The question here is which of 13 crystals that contain titanium has a density of states near the Fermi level of 0.38 states/eV per atom, within 0.03 states/eV per atom. We calculate the density of states near the Fermi level for one candidate at a time with PBE in VASP. Earlier calculations give the mean nearest-neighbour distance for each candidate:

| candidate | structure | mean nearest-neighbour distance (Å) |
|---|---|---|
| TiNb | Cmmm | 2.83 |
| TiW2 | Fmmm | 2.74 |
| TiTa5N3 | Cm | 2.14 |
| Ti4PtSi3 | Pm | 2.51 |
| TiAgS2 | R3m | 2.54 |
| TiTaSiGe | Pmmm | 2.60 |
| CsTiSeO | Pmm2 | 2.35 |
| Ba2TiWO6 | P4/mmm | 2.18 |
| TiTaSi2 | P2_1/m | 2.50 |
| Hf2Ti3N5 | C2/m | 2.13 |
| Hf2Ti2WN5 | Imm2 | 2.17 |
| TiWC2 | P4/mmm | 2.16 |
| TiNb2N3 | P-3m1 | 2.17 |

To choose among the candidates, we lean on earlier results for crystals that contain titanium. In those, a larger mean nearest-neighbour distance mostly came with a higher density of states near the Fermi level. The first candidate, TiNb2N3, gives 0.46 states/eV per atom. Too high, so the next candidate should have a smaller mean nearest-neighbour distance. We take Hf2Ti3N5 (2.13 Å) and get 0.40 states/eV per atom. This crystal meets the target of 0.38 states/eV per atom within the tolerance, and the search ends.